For CrAgS2 (R3m), the biaxial strain in the (0001) plane giving a volume per atom of 16.8 Å³ within 0.1 Å³ is located by calculations with PBEsol in VASP 6.6.1. Calculations are available only at the following settings: -4.5, -3, -1.5 and 0 %.

Run 1 is made at -1.5 % and gives 17.1 Å³. It is known that stretching a crystal usually gives it more volume. As the value was too high, the search moved to -4.5 %, and the result was 16.5 Å³. A linear estimate based on the last two runs points to about -3.0 %, and the nearest available setting, -3 %, yields 16.8 Å³. This meets the target within the tolerance. In total, three runs were needed.